Which of these 11 crystals of space group P4/mmm has a bulk modulus of 39.1 GPa, give or take 4.0 GPa? One candidate at a time, PBEsol calculations in SIESTA answer that.

Based on earlier calculations, the candidates have the following mean nearest-neighbour distance:

```
candidate  mean nearest-neighbour distance (Å)
Ba2AlSbO6                                 2.15
BaSrPCl                                   3.12
GaInTe2                                   3.02
MgSnSe2                                   2.89
TaSF2                                     2.10
InCuSn2                                   3.12
SnPbSe2                                   3.04
TiVC2                                     2.10
Mg2ZnCdO4                                 2.20
MgSnS2                                    2.76
MgSnTe2                                   3.07
```

Among crystals of space group P4/mmm, a larger mean nearest-neighbour distance mostly goes with a lower bulk modulus, at least in earlier results. That is a useful guide here. The first candidate is Mg2ZnCdO4, and its bulk modulus comes out as 155.2 GPa. With the last result too high, MgSnSe2 follows (mean nearest-neighbour distance 2.89 Å, which is larger), and it gives 58.8 GPa. The last two results, joined by a straight line, reach the target at a mean nearest-neighbour distance of about 3.03 Å. So next is GaInTe2, with 3.02 Å, giving 52.3 GPa. That is too high, so a crystal with a larger mean nearest-neighbour distance comes next: BaSrPCl, whose mean nearest-neighbour distance is 3.12 Å. It gives 41.5 GPa. With that, the search is over, since this crystal meets the target within tolerance.